Finding the biaxial strain in the (001) plane that gives HfTiO4 (C2/m) a chosen in-plane stress

Which biaxial strain in the (001) plane gives HfTiO4 (C2/m) an in-plane stress of 4.4 GPa, within 0.5 GPa? To find out, we calculate the in-plane stress with PBEsol in VASP 6.6.1 at several settings. We can carry out runs at -1.6, -0.8, +0.8 and +1.6 % and at no other settings.

We begin at +0.8 % and obtain 2.3 GPa. So far the value is too low. Physics gives a clear hint here: more stretching needs more tensile stress. Following that hint, we move to +1.6 % and obtain 4.6 GPa. That is close enough to the target of 4.4 GPa, so we stop.